# Biaxial strain in the (10-10) plane needed for a target volume per atom in ZnHgSeS (P3m1)

At which biaxial strain in the (10-10) plane does the volume per atom of ZnHgSeS (P3m1) reach 24.35 Å³, within 0.05 Å³? Calculations with MACE-MPA-0+D3(BJ) in MACE answer this. Values are available at -4.5, -3, -1.5 and 0 %. Other settings have no entries.

At -3 %, the first run gives 23.71 Å³. The value so far is too low. Since stretching a crystal usually gives it more volume, the next run uses -1.5 %. It gives 24.01 Å³. A straight line through the last two runs reaches the target at about +0.2 %. The nearest available setting is 0 %. It gives 24.34 Å³. The result is within the tolerance, so no further run is needed.